Using PW91 in GPAW, the minimum direct gap of 10 crystals of space group C222 that contain oxygen is calculated one at a time until one comes to 2.182 eV, within 0.100 eV. Before these calculations, the structures had been relaxed with PBE.

For every candidate the mean atomic mass is already available, as shown in the following table.

| candidate | mean atomic mass (u) |
|---|---|
| ZrHfTi2O8 | 41.12 |
| Si2CO6 | 18.24 |
| HfSi2O6 | 36.74 |
| ZrPb2O6 | 66.85 |
| ZrTi2O6 | 31.44 |
| ZrHf2O6 | 60.47 |
| ZrC2O6 | 23.47 |
| Sn2CO6 | 38.38 |
| Ge2CO6 | 28.14 |
| ZrSi2O6 | 27.04 |

What helps here is that, for crystals of space group C222 that contain oxygen, earlier results show a higher mean atomic mass mostly going with a smaller minimum direct gap. I picked candidates on that basis.

I started with Ge2CO6, which gave 3.406 eV.

The result lies above the target. The next candidate was ZrHfTi2O8, with a higher mean atomic mass of 41.12 u, and it gave 2.223 eV.

With 2.223 eV, ZrHfTi2O8 meets the target of 2.182 eV. In all, this took two runs.